Which thickness of a hydrogen-capped film with (111) faces yields an ionisation energy of 5.17 eV (within 0.01 eV) for Si (diamond)? We answer with HSE06 calculations in Quantum ESPRESSO 7.5. The structures come from a prior relaxation with PBE. Only 6.3, 9.5, 12.6 and 15.8 Å are available as settings for the runs.

The first run, at 9.5 Å, gives 5.22 eV.

This exceeds the target, and one point cannot tell the direction. A second run at 12.6 Å gives 5.17 eV.

That is close enough to the target 5.17 eV, and the search ends. It takes two runs in total.